For In2AgAuPd2 (P3m1), we look for the biaxial strain in the (11-20) plane that gives a volume per atom of 17.24 Å³, accepting a deviation of 0.03 Å³. The runs are done with VASP at the PBEsol level. Keep in mind that calculations are possible at -0.8, 0, +0.8 and +1.6 % and at no other settings.

At 0 %, the first calculation gives 17.06 Å³. Known from physics: stretching a crystal usually gives it more volume. With the current value too low, the search moves to +0.8 % and obtains 17.18 Å³. Right direction, not far enough. A run at +1.6 % gives 17.31 Å³. The target of 17.24 Å³ is enclosed by the results for +0.8 % and +1.6 %, two neighbouring settings, but the tolerance is met by neither. The nearer result belongs to +0.8 % and is 17.18 Å³. If one joins the two results by a straight line, it crosses the target at about +1.17 %.

The table that follows records each run in turn, in the order of execution.

```
strain (%)	volume per atom (Å³)
0	17.06
0.8	17.18
1.6	17.31
```